At which share of In replaced by Ga does the density of InP (zinc blende) come to 3.99 g/cm³, within 0.03 g/cm³? Calculations with PBE in VASP answer this. Only the settings 0, 25, 50, 75 and 100 % can be used for the calculations.

We start at 25 %, which gives 4.48 g/cm³. The value is too high, and a single run does not indicate the direction. A second run at 50 % therefore follows, and it gives 4.35 g/cm³. Going the same way, further than before, the run at 75 % gives 4.19 g/cm³. The direction was right, but the step was not large enough. A run further on, at 100 %, gives 4.01 g/cm³. This meets the tolerance, and no further runs are needed.